Progress on adjusting biaxial strain in the (0001) plane to bring the volume per atom of SiO2 (P3_221) to a target value

The question for SiO2 (P3_221) is at which biaxial strain in the (0001) plane its volume per atom reaches 12.547 Å³, within 0.020 Å³. We answer it with PBE+D4 calculations in VASP. Only the settings -1, -0.5, 0, +0.5 and +1 % are available for runs.

Our first calculation was done at 0 %. It gives 12.650 Å³. Our current value was too high. Physics helps here: stretching a crystal usually gives it more volume. That fixes the side of the next setting, -0.5 %, and the run there gave 12.545 Å³. This lies close enough to the target value of 12.547 Å³, so no further runs are needed.